The strain along [0001] under uniaxial stress is varied until the calculated mean nearest-neighbour distance of MgZnCdO3 (P3m1) comes within 0.0010 Å of 2.0273 Å. All runs use revPBE+D3 in GPAW. The admissible settings for a run are limited to 0, +1.5, +3 and +4.5 %.

The search begins at 0 %, where the result is 2.0204 Å.

At this stage the result was too low. It is known that stretching a crystal usually moves its atoms apart. Accordingly, the search moved to +1.5 %, where the calculated value was 2.0275 Å. This satisfies the tolerance. In total the search comprised two runs.